We want the in-plane stress of Pb8SeS7 (P2/m) to be -0.6 GPa, within 0.1 GPa. The question is which biaxial strain in the (001) plane gives this. Calculations with r2SCAN in VASP answer it. Only the following settings can be computed: -1.5, -0.75, +0.75 and +1.5 %.

The first setting is +1.5 %. The value there is 1.2 GPa. The value so far is too high. We know that more stretching needs more tensile stress. So the next setting is +0.75 %, on the side this points to. It gives 0.6 GPa. A linear estimate from the last two runs gives about -0.75 %. The nearest available setting is -0.75 %. There we get -0.6 GPa. The run at -0.75 % gives -0.6 GPa, within the tolerance. The answer is -0.75 %, found after three runs.